Which of these 9 films that contain aluminium has an ionisation energy of 6.018 eV, to within 0.070 eV? To find out, we calculate the ionisation energy for one candidate at a time, using r2SCAN+D3(BJ) in VASP. The atomic positions and cell shapes come from an earlier relaxation with PBEsol. Earlier calculations give us the band gap of every candidate. These values are collected in the following table.

```
candidate,crystal structure,film,band gap (eV)
AlGaAsN(11-20),R3m,7.1 Å,0.713
Al5Sb4As(11-20),R3m,8.6 Å,0.985
Al3GaO6(0001),–,"9 Å, Ga at the surface",4.612
Al2SbP(11-20),P3m1,8.2 Å,1.490
AlAs(11-20),wurtzite,10.0 Å,1.905
Al2BAs2P(010),–,"11 Å, P at the surface",0.934
Al2Ga2InP5(100),I-4m2,5.9 Å,0.414
Al4C3(11-20),R-3m,6.7 Å,1.701
Al2O3(0001),–,"9 Å, Al at the surface",5.685
```

When we choose among the candidates, a pattern from earlier results helps. In films that contain aluminium, those with a larger band gap mostly also have a higher ionisation energy.

Our first choice is Al2BAs2P(010), and the calculation gives 4.895 eV. Too low, so next comes Al3GaO6(0001) with a larger band gap of 4.612 eV, giving 6.685 eV. The result is above the target. Moving to a smaller band gap leads to AlAs(11-20), whose band gap is 1.905 eV. The calculation gives 5.743 eV. Here the search stops without a result. If we follow the rule that guided it and look at the values gathered so far, the band gap we are after should be between 1.905 eV and 4.612 eV. No untried candidate sits inside those bounds. Of all the crystals we computed in three runs, AlAs(11-20) came closest, with a value of 5.743 eV.